We screened 14 crystals that contain phosphorus for an effective electron mass of 0.32 mₑ, within 0.02 mₑ, by calculating one candidate at a time with PBE in VASP.

For each candidate, the minimum direct gap had been obtained in earlier calculations. These values are shown below.

| candidate | structure | minimum direct gap (eV) |
|---|---|---|
| TaSbP4O10 | Pc | 1.65 |
| Ga2In2AsP3 | Pm | 0.38 |
| Al3InAs2P2 | Pmm2 | 1.34 |
| Ba3AsPO8 | R3m | 4.33 |
| AlGa5As5P | P3m1 | 0.49 |
| AlGa3As3P | Amm2 | 0.69 |
| MgSnP2 | I-42d | 1.19 |
| Ga6As5P | P3m1 | 0.33 |
| In2AsPO8 | C2 | 2.47 |
| Li5PO | F-43m | 0.62 |
| KNaP2O6 | R3 | 4.68 |
| Ba2TaPS6 | R-3 | 0.73 |
| Li4CuAgP2 | R3m | 0.65 |
| Al4SbAs2P | P-42m | 0.63 |

Among crystals that contain phosphorus, a larger minimum direct gap had mostly gone with a larger effective electron mass in earlier results, and this was used to select the next candidate. The calculation for Ga2In2AsP3, the first candidate, yielded 0.05 mₑ. To raise the result, we selected MgSnP2, whose minimum direct gap of 1.19 eV was larger, and obtained 0.13 mₑ. As the result was too low, TaSbP4O10 followed, with a larger minimum direct gap of 1.65 eV. It gave 2.09 mₑ. Drawing a straight line through the last two results gave an estimated minimum direct gap of about 1.23 eV. The closest remaining candidate was Al3InAs2P2, with 1.34 eV, which gave 0.31 mₑ. This crystal was therefore identified as the one sought, and the search ended after four runs.